### Searching crystals of space group P-6m2 for a wanted elastic constant C11

Which of 11 crystals of space group P-6m2 has an elastic constant C11 of 453.1 GPa, within 10.0 GPa? We calculate the elastic constant C11 for one candidate at a time with PET-OMat-S in UPET 0.3.1.

For reference, the following table lists the volume per atom of each candidate, taken from earlier calculations.

| candidate | volume per atom (Å³) |
|---|---|
| Cr2AsP | 15.0 |
| MgTaHg6 | 21.6 |
| TaZnN2 | 10.7 |
| Ta2NbCN2 | 11.2 |
| La2Zn2CoNi7 | 14.8 |
| Zr5HfN6 | 12.1 |
| Al2AgSn2Sb | 23.2 |
| TaSbS2 | 21.1 |
| AlW6SiC4 | 12.3 |
| Sc2MnSiN4 | 11.6 |
| VIn2CS | 19.3 |

Earlier results for crystals of space group P-6m2 show that those with a larger volume per atom mostly have a lower elastic constant C11, which helps guide the choice here.

The first candidate is Al2AgSn2Sb, with an elastic constant C11 of 72.2 GPa. The value falls short, so we move to AlW6SiC4, with a smaller volume per atom of 12.3 Å³, and obtain 378.0 GPa. Since the result is below the target, the next candidate should have a smaller volume per atom. We pick TaZnN2 (10.7 Å³), which gives 452.9 GPa. That makes it the crystal the search was after, and it ends after three runs.